For Ge (diamond), the aim is a minimum optical phonon frequency of 271.13 cm⁻¹, within 1.00 cm⁻¹, and the biaxial strain in the (111) plane needed for it is sought through calculations with PET-OMat-S in UPET 0.3.1. Runs could be performed at -2, -1, +1 and +2 % and at no other settings.

The first run, at -1 %, gives 280.66 cm⁻¹.

This is too high, and one run does not show which way to go, so a second run is made at -2 %. It gives 284.04 cm⁻¹.

A straight line through the last two runs reaches the target at about +1.8 %. The nearest available setting is +2 %, which gives 264.16 cm⁻¹.

By a linear estimate from the last two runs, the target lies at about +0.6 %. At +1 %, the nearest setting available, the value is 270.55 cm⁻¹.

With 270.55 cm⁻¹ at +1 %, the search ends after four runs.